The task was to find the biaxial strain in the (010) plane at which the volume per atom of Pt2SiGe (Pmn2_1) reached 15.978 Å³, within 0.020 Å³. This was determined with PET-MAD-S 1.6 calculations in UPET 0.3.1. No runs could be made outside the settings -1.5, -0.75, 0, +0.75 and +1.5 %.

Run one was done at 0 % and gave 15.795 Å³. Because stretching a crystal usually gives it more volume, and because the value so far was too low, the search continued with +0.75 %. This run gave 15.893 Å³. The last two runs, joined by a straight line, indicated about +1.40 %. At +1.5 %, the closest available, the result was 15.986 Å³. The tolerance was met, and the search ended here.

The runs described above are listed below in the order in which they were carried out.

| strain (%) | volume per atom (Å³) |
|---|---|
| 0 | 15.795 |
| 0.75 | 15.893 |
| 1.5 | 15.986 |